**Finding the biaxial strain in the (11-20) plane that gives AlInAsP (R3m) a chosen mean nearest-neighbour distance**

The aim is to find the biaxial strain in the (11-20) plane at which the mean nearest-neighbour distance of AlInAsP (R3m) reaches 2.4051 Å, within 0.0007 Å. Calculations with GFN1-xTB in tblite answer this. The available runs cover the settings -0.8, 0, +0.8 and +1.6 %. No other setting can be run.

At 0 %, the result is 2.4077 Å.

It is known that stretching a crystal usually moves its atoms apart. With the current value too high, this fixes the side on which the next setting lies. The run at -0.8 % gave 2.4054 Å. The result meets the target of 2.4051 Å within the tolerance. No further run is needed, and the search ends after two runs.